# Searching over the shear strain between [100] and [001] for a wanted band gap of Ca4Bi2O (I4/mmm)

We look for the shear strain between [100] and [001] at which Ca4Bi2O (I4/mmm) has a band gap of 1.061 eV. A result within 0.005 eV of this counts as a match. All runs use r2SCAN+D3(BJ)-ATM in the unnamed code. We cannot choose any setting we like here. The only ones we can run are 0, +1.5, +3 and +4.5 %.

The first run, at 0 %, gives 1.166 eV.

A value that is too high at an extreme setting narrows the search a good deal: only the settings on one side are left. Following this, we move on to +1.5 %. The calculation gives 1.141 eV.

That step helped, but the target is still ahead. We continue in the same direction to +3 %, which gives 1.102 eV.

If we draw a straight line through the last two results, it meets the target at roughly +4.6 %. We take the closest available setting, +4.5 %, and get 1.059 eV.

This is within the tolerance, so we stop. In total the search needed four runs.